### The share of Ti replaced by Nb that gives TiAl3 (Cu3Au type) a chosen density

At which share of Ti replaced by Nb does the density of TiAl3 (Cu3Au type) come to 4.18 g/cm³, within 0.06 g/cm³? Calculations with PBEsol in GPAW 26.7.0 answer this. Only the settings 0, 25, 50, 75 and 100 % are available for this search.

The first run, at 75 %, gives 4.33 g/cm³.

That exceeds the target. To learn which way to go, a second run at 25 % follows and returns 3.75 g/cm³.

The target lies between the results at 25 % and 75 %, so the next run uses 50 %, which lies between them. It gives 4.04 g/cm³.

The settings 50 % and 75 % are neighbours, and the target of 4.18 g/cm³ lies between their results, but neither result falls within the tolerance. The closest is 50 %, with 4.04 g/cm³. A straight line between the two results reaches the target at about 62 %.